The question addressed was at which strain along [001] under uniaxial stress the minimum optical phonon frequency of PdIr2 (I4/mmm) attains 130.7 cm⁻¹, within 0.9 cm⁻¹. It was answered by PBE calculations performed with VASP. No runs can be carried out except at -4.5, -3, -1.5 and 0 %.

The starting point was −1.5 %, for which 124.8 cm⁻¹ was found. The first value lies below the target. To establish which way to proceed, a second run was carried out at −3 %. The result was 130.5 cm⁻¹. This lies within the tolerance, and the search is ended.